Goal: find the pressure that gives CrNiSe2 (P-3m1) a mean nearest-neighbour distance of 2.451 Å, to within 0.003 Å. Method: PBEsol in the unnamed code. The available settings are 0, 2.5, 5 and 7.5 GPa. No other values can be run.

At 7.5 GPa, the first run gives 2.435 Å. We try 2.5 GPa next, because the value is too low and pressure usually brings the atoms closer together. The run gives 2.467 Å. The linear estimate from the last two runs is about 5.0 GPa. We take 5 GPa, the closest available setting. The result is 2.450 Å. The result lies within the tolerance, so the search is over.